# Searching crystals that contain sulfur for a target maximum zone-centre phonon frequency without LO shift

The task is to find, among 10 crystals that contain sulfur, one with a maximum zone-centre phonon frequency without LO shift of 314.76 cm⁻¹, to within 7.00 cm⁻¹. Each candidate needs its own PBEsol calculation in VASP 6.6.1. Previous calculations supply the mean nearest-neighbour distance of all candidates, listed below.

| candidate | mean nearest-neighbour distance (Å) |
|---|---|
| Hg2SeS (R3m) | 2.575 |
| TiSO (P2_13) | 2.110 |
| Ba2HfS4 (I4/mmm) | 2.641 |
| Bi3SbTe3S3 (Cm) | 2.811 |
| Al2S3 (R-3c) | 2.371 |
| PtSnS4 (P2/m) | 2.408 |
| ZnAg2SnS4 (I-4) | 2.383 |
| In2HgS4 (I-4) | 2.486 |
| Na3CaYS4 (P-43m) | 2.679 |
| Ge2SnS3 (Immm) | 2.679 |

For crystals that contain sulfur, previous calculations show that mean nearest-neighbour distance and maximum zone-centre phonon frequency without LO shift mostly move in opposite directions. A larger mean nearest-neighbour distance thus points to a lower maximum zone-centre phonon frequency without LO shift, and we choose accordingly.

The first candidate is Ba2HfS4, and its maximum zone-centre phonon frequency without LO shift comes out as 373.50 cm⁻¹. Since the value exceeds the target, Bi3SbTe3S3 comes next, with a larger mean nearest-neighbour distance of 2.811 Å. It gives 227.52 cm⁻¹. Too low, so you choose Na3CaYS4, whose mean nearest-neighbour distance is smaller at 2.679 Å. The calculation gives 311.98 cm⁻¹. The value is close enough to 314.76 cm⁻¹, so this crystal is the answer.